### The strain along [100] under uniaxial stress at which Ba2HfTiO6 (Pmm2) reaches a target volume per atom

The question was at which strain along [100] under uniaxial stress the volume per atom of Ba2HfTiO6 (Pmm2) comes to 13.456 Å³, within 0.010 Å³. We answered it with PET-OMAD-S calculations in UPET 0.3.1. Only the settings -2, -1, 0, +1 and +2 % can be computed.

We started at 0 % and obtained 13.584 Å³. So far the result is too high. It is known that stretching a crystal usually gives it more volume. The search therefore moves to −1 %. There the value is 13.515 Å³. A linear estimate from the last two runs places the target near −1.9 %. We used the nearest available setting, −2 %, and obtained 13.450 Å³. This meets the tolerance. In total, the search required three runs.

The following table summarizes every run in the sequence in which it was carried out.

| strain (%) | volume per atom (Å³) |
|---|---|
| 0 | 13.584 |
| −1 | 13.515 |
| −2 | 13.450 |